I wanted to find, among 10 films with (010) faces that contain germanium, one with a work function of 4.515 eV give or take 0.050 eV. Each candidate was calculated in turn with PBEsol in CP2K.

For each candidate, the mean nearest-neighbour distance is known from earlier calculations and is shown below.

| candidate | crystal structure | film | mean nearest-neighbour distance (Å) |
|---|---|---|---|
| Cu2GeSe2S(010) | Imm2 | 11.5 Å | 2.2847 |
| NiGe(010) | Pnma | 3.4 Å | 2.3737 |
| YGe(010) | Cmcm | 21.5 Å | 2.8345 |
| PtGe2(010) | Pnnm | 9.3 Å | 2.5002 |
| Si3Ge4Sn2C(010) | Imm2 | 7.9 Å | 2.3437 |
| HfTiGe2(010) | P2_1/m | 11.4 Å | 2.6044 |
| GeC3N4(010) | – | 11 Å, Ge at the surface | 1.5004 |
| Ru2SiGe(010) | Pmn2_1 | 11.7 Å | 2.4524 |
| PtIrGe2(010) | Pmn2_1 | 11.0 Å | 2.4856 |
| TiGe2(010) | Fddd | 10.7 Å | 2.6179 |

Earlier results for films with (010) faces that contain germanium suggest that the work function is mostly smaller when the mean nearest-neighbour distance is larger. That guided my choice.

I began with Cu2GeSe2S(010). Its work function comes out at 4.990 eV. This is too high, so a crystal with a larger mean nearest-neighbour distance is next: PtGe2(010), with 2.5002 Å. It gives 4.516 eV. This crystal is the one I was searching for.